Question: at which biaxial strain in the (100) plane does the mean nearest-neighbour distance of Y2Si2O7 (C2/m) reach 1.7538 Å, within 0.0006 Å? Answered by calculations with PET-OMat-S in UPET 0.3.1. Restriction: the setting is limited to -0.75, 0, +0.75 and +1.5 %.

Run 1 (0 %): 1.7556 Å. Result so far: too high. Known relation: stretching a crystal usually moves its atoms apart. Next setting accordingly: −0.75 %. Value: 1.7524 Å. Between −0.75 % and 0 % there is no further setting, and the target of 1.7538 Å lies between their results. Neither result is within the tolerance. The best available is −0.75 %, which gives 1.7524 Å. Interpolating linearly gives an estimate of about −0.42 % for the target.